Which of these 11 crystals that contain indium has a volume per atom of 13.5 Å³, to within 0.6 Å³? We work through them one at a time with PET-OMat-S+D3(BJ) in UPET. We have the mean atomic mass for all candidates in hand. Here it is.

| candidate | mean atomic mass (u) |
|---|---|
| CuInS2 (P3m1) | 61 |
| AlGaIn2AsP3 (Amm2) | 62 |
| Y2Sc2InN5 (C2/m) | 45 |
| AlInAsP (P3m1) | 62 |
| Mg2In2Te2S3 (P-3m1) | 70 |
| GaIn3Te2S2 (P3m1) | 92 |
| ScAl2InN4 (P4/mmm) | 34 |
| Y2InN3 (Immm) | 56 |
| GaIn3As4 (Pmm2) | 89 |
| Al2Ga2InN5 (Cm) | 38 |
| ScInSe3 (P3m1) | 79 |

Among crystals that contain indium, a higher mean atomic mass mostly goes with a larger volume per atom, according to earlier results. This tells us where to look first.

1. We begin with AlInAsP and obtain 24.1 Å³.
2. That is too high, so next we take a crystal with a lower mean atomic mass: ScAl2InN4, whose mean atomic mass is 34 u. It gives 10.4 Å³.
3. Fitting a straight line to the last two results gives an estimated mean atomic mass of 40 u. Al2Ga2InN5, at 38 u, is the best match left. It yields 11.8 Å³.
4. A linear estimate from the last two results points to a mean atomic mass of about 43 u. The closest remaining candidate is Y2Sc2InN5, at 45 u. It gives 12.8 Å³.
5. From the two latest results, a straight line gives a mean atomic mass of roughly 50 u. Among those left, Y2InN3 is nearest with 56 u, and its result is 13.9 Å³.

The result lies within the tolerance, so this crystal is the one we wanted.